Question: at which biaxial strain in the (100) plane does the density of RbK5S6 (Amm2) reach 2.037 g/cm³, within 0.005 g/cm³? Calculations with PBE in VASP answer it. The set of possible settings is fixed. It consists of -4.5, -3, -1.5 and 0 %.

The first run is at −3 %. It gives 2.100 g/cm³. Because stretching a crystal usually lowers its density and the current value is too high, the next setting to try is 0 %. This yields 2.034 g/cm³. The tolerance is met. The search stops here.